**Matching a wanted band gap for Se (P3_121) by adjusting the biaxial strain in the (0001) plane**

For Se (P3_121), which biaxial strain in the (0001) plane brings the band gap to 0.447 eV, within 0.020 eV? Each trial is an LDA calculation in Elk 10.4.9. All structures were first relaxed with PBE+D3(BJ). The calculations here then started from them. The available settings are -2, -1, 0, +1 and +2 %. There are no runs at any other setting.

The first calculation, at -1 %, yields 0.264 eV. Too low, and one run alone gives no direction. At -2 % the result is 0.168 eV. Draw a straight line through the last two points: it hits the target near +0.9 %. We take +1 %, the closest setting, and get 0.445 eV. This lies within the tolerance of the target, and the search is done.